The question here is which of 16 crystals that contain nickel has an effective electron mass of 0.60 mₑ, within 0.10 mₑ. The effective electron mass is calculated for one candidate at a time with PBEsol in VASP. Earlier calculations already provide the minimum direct gap for every candidate, and these values are collected in the following table.

```
candidate       structure  minimum direct gap (eV)
NiF2               rutile                     1.14
Cs4NiPtH4          P4/mmm                     0.42
Hf2NiPtGe2            R3m                     1.28
HfNiGe       half-Heusler                     1.20
La2ZnNiO6             R-3                     1.00
Ti4NiPt3Ge4           R3m                     1.21
TiNiO3                R3c                     1.01
Cs4NiPdSb4           C2/m                     0.58
CsKNiF6             F-43m                     1.75
Rb2NiF6             Fm-3m                     1.72
Zr4NiPt3Ge4           R3m                     1.28
TiNiSn       half-Heusler                     1.19
Hf2NiPtGe2          P-4m2                     0.64
Y2Ni2SiTe             R3m                     0.73
Rb2Ni3S4             Fmmm                     0.88
La2NiHgO6             R-3                     1.04
```

Since, among crystals that contain nickel, the effective electron mass has mostly been larger where the minimum direct gap is larger, the workflow takes this into account when choosing the next candidate. The search starts with Rb2Ni3S4, and the calculation gives 1.06 mₑ. With the last result too high, Hf2NiPtGe2 (P-4m2) is chosen next for its smaller minimum direct gap of 0.64 eV. Its calculation gives 0.57 mₑ. The result matches the target of 0.60 mₑ within the tolerance, so the search stops with this crystal.